A search through crystals that contain nickel for a given longitudinal speed of sound

This search covers 13 crystals that contain nickel. The goal is a longitudinal speed of sound of 5.719 km/s, within 0.050 km/s. Candidates are calculated one at a time with PET-OMat-S in UPET.

The mean atomic mass is already known for each candidate. The table lists it.

| candidate | structure | mean atomic mass (u) |
|---|---|---|
| LuFeNiO4 | R3m | 50.50 |
| MnFe4Co2Ni3 | P4mm | 57.23 |
| Mn5Ni4Pt3 | Pm | 91.23 |
| HfMnNi2O6 | R3 | 44.68 |
| MnFe2Ni5Pt4 | Pmmm | 103.37 |
| MnNi4 | I4/mmm | 57.94 |
| MnCoNi3Pd3 | P-4m2 | 76.15 |
| Ni7PtSi8 | Cm | 51.91 |
| Ni3Rh5 | Cmm2 | 86.33 |
| GdCoNi4 | Cmmm | 75.16 |
| Ni2SiGe | P2_1/m | 54.53 |
| CoNiCu2 | I-4m2 | 61.18 |
| Ni6Pt | R-3m | 78.18 |

The choice is guided by earlier results for crystals that contain nickel. In those, the mean atomic mass and the longitudinal speed of sound mostly move in opposite directions. A higher mean atomic mass therefore points to a lower longitudinal speed of sound. We begin with GdCoNi4, which gives 5.002 km/s. This is too low. So we pick a crystal with a lower mean atomic mass: LuFeNiO4, with 50.50 u. It gives 5.715 km/s. The tolerance is met. We have found the crystal we were looking for.